Using HSE06@PBE in GPAW, I searched for the strain along [11-20] under uniaxial stress at which Al2GaInO6 (R3) has a band gap of 4.288 eV, to within 0.010 eV. Before these calculations I relaxed the structures with PBE. The available runs cover -3, -1.5, 0, +1.5 and +3 % and nothing in between.

At 0 % the result is 4.481 eV. The value is too high. With a single run I cannot tell the direction, so I make a second run at -3 %, which gives 4.522 eV. Since the last step took the value away from the target, I go to +1.5 % instead. It gives 4.390 eV. The value moved toward the target but not enough, so I try +3 %, further along. It gives 4.289 eV. That is within the tolerance, so I ended the search here after four runs.